We sought, among 14 crystals of space group Amm2, one with a shear modulus of 27.1 GPa, within 6.0 GPa. The shear modulus was calculated for one candidate at a time, using PET-OMat-S in UPET. For each candidate, the table below lists the formation energy from earlier calculations.

| candidate | formation energy (eV/atom) |
|---|---|
| TaNb2CN2 | −0.9150 |
| Ni2CuAu3Sn2 | −0.0090 |
| Al3NiCuPt | −0.6116 |
| CoCu | 0.1079 |
| GaIn3As4 | −0.2417 |
| Zr2HfNi3 | −0.4911 |
| Mg6AgSb | −0.0934 |
| TaV2Mn3Sn2 | 0.0277 |
| Mn3CoNi2P3 | −0.5980 |
| Fe2CoNiPd2 | −0.0262 |
| HfTi3CN3 | −1.5778 |
| Th3Co3SnPb2 | −0.3549 |
| Ti2Al5Ag | −0.2952 |
| Ge3Pb4C | 0.6345 |

Earlier results for crystals of space group Amm2 show that those with a higher formation energy mostly have a lower shear modulus, and this trend guided the choice of candidates.

We began with Zr2HfNi3, whose shear modulus comes out as 40.0 GPa. Next, Th3Co3SnPb2 was chosen for its higher formation energy of −0.3549 eV/atom, since the previous value was too high. It yields 41.7 GPa. For Th3Co3SnPb2, the value departs from the target despite the rule of thumb, showing that the formation energy is not all that matters. We proceeded with the search. With the value above the target, we turned to GaIn3As4, whose formation energy is higher at −0.2417 eV/atom, giving 26.6 GPa. Accordingly, this is the crystal being sought, found after three runs.